Calculations with GFN1-xTB in tblite 0.8.0 are used to find out at which strain along [0001] under uniaxial stress the mean nearest-neighbour distance of AlGa6As5P2 (R3m) equals 2.4385 Å, within 0.0010 Å. Only the following settings are available for runs: -2, -1, 0, +1 and +2 %.

Starting at 0 %, we find 2.4530 Å.

At this stage the value is too high. Physics helps with the next step: stretching a crystal usually moves its atoms apart. We therefore choose −2 %, which gives 2.4384 Å.

That is within the tolerance, and the search is complete.